We search 14 crystals that contain indium for a transverse speed of sound of 3.015 km/s, within 0.100 km/s, calculating one candidate after another with PET-OMAD-S as implemented in UPET. We already know the mean atomic mass of each candidate, collected in the table below.

```
candidate            mean atomic mass (u)
Al5In3Sb3As2P3 (Pm)                    68
AlIn2SbP2 (I-4m2)                      73
Al2Ga2InP5 (Imm2)                      46
Sc3In2N5 (I4/mmm)                      43
In2CdSe4 (I-4)                         94
InI (Cmcm)                            121
AlGa4InN6 (P3m1)                       42
Y3In2Ag (P-3m1)                       101
AlIn3N4 (P3m1)                         53
ScInN2 (P3m1)                          47
YInN2 (C2/m)                           58
AlGa3InN5 (R3m)                        42
Al3InAs4 (Pm)                          62
InBPN (P3m1)                           43
```

Earlier results for crystals that contain indium show that those with a higher mean atomic mass mostly have a lower transverse speed of sound, which helps guide the choice here.

Starting with InI, the calculation gives 1.303 km/s. Too low, so a lower mean atomic mass is called for. The next choice is AlIn2SbP2, at 73 u, and it yields 2.166 km/s. The value falls short, so we move to AlIn3N4, with a lower mean atomic mass of 53 u, and obtain 2.998 km/s. This is the crystal we were looking for, so the search stops here.